Which of 12 films that contain germanium has an electron affinity of 3.592 eV, within 0.070 eV? The electron affinity is calculated with LDA in CP2K 2026.2, one candidate at a time.

Earlier calculations provide the band gap of all candidates. They are listed here.

```
candidate,crystal structure,film,band gap (eV)
Ge2TeS(010),Cm,10.0 Å,0.64
SiGe2Sn(110),I-42d,"4.2 Å, H-capped",2.06
Ge2SnTe2Se(11-20),P3m1,4.2 Å,0.57
HgGeSb2(11-20),R3m,4.5 Å,0.48
GeSn2C(11-20),R3m,5.9 Å,0.20
Sc2GeTe3Se(100),Imm2,8.6 Å,0.31
SiGe5(100),I-4m2,"4.0 Å, H-capped",2.11
GeSnTeSe(11-20),R3m,8.3 Å,0.60
Si2Ge2SnC(100),Imm2,3.6 Å,0.93
Ge3Sn2Te5(11-20),–,"10 Å, Sn at the surface",0.27
SiGe(001),Pmma,"16.5 Å, H-capped",0.76
SiGeN2O(100),P2_1,19.1 Å,3.33
```

Earlier data on films that contain germanium show that the electron affinity is mostly smaller where the band gap is larger. This holds for films that contain germanium and directs the search.

1. The search starts with SiGe2Sn(110), which gives 2.754 eV.
2. Since the value is below the target, SiGe(001) is chosen for its smaller band gap of 0.76 eV. Its result is 3.616 eV.

The crystal matches the target of 3.592 eV. The search ends after two runs.